# Determination of the biaxial strain in its plane at which GaTe (single layer) attains a specified minimum direct gap

This entry determines, by calculations with PBE+D4 in CP2K, the biaxial strain in its plane that brings the minimum direct gap of GaTe (single layer) to 1.6 eV within 0.1 eV. The available runs are limited to the settings 0, +1.5, +3 and +6 %.

The first calculation, at +6 %, yields 0.9 eV. The search began at the end of the range. That first value was too low. So the remaining settings all lie on one side. Next comes +1.5 %, which gives 1.6 eV. This falls within the tolerance of the target, so the search ends.